Tuning the lattice parameter c of TiCu (P4/nmm) by pressure

Target: a lattice parameter c of 5.77 Å for TiCu (P4/nmm), with a tolerance of 0.01 Å. The setting to vary is the pressure, and the calculations use PET-OMAD-S in UPET 0.3.1. We can only run the calculations at 0, 3, 6 and 12 GPa.

First setting: 0 GPa. Result: 5.82 Å. The current value is too high. From physics, pressure usually shortens the lattice parameters. That points us to 6 GPa, and the run gives 5.73 Å. A linear estimate based on the last two runs gives 3.3 GPa. Next is 3 GPa, the closest available setting, with a result of 5.77 Å. The value lies within the tolerance of the target, so no further runs are needed.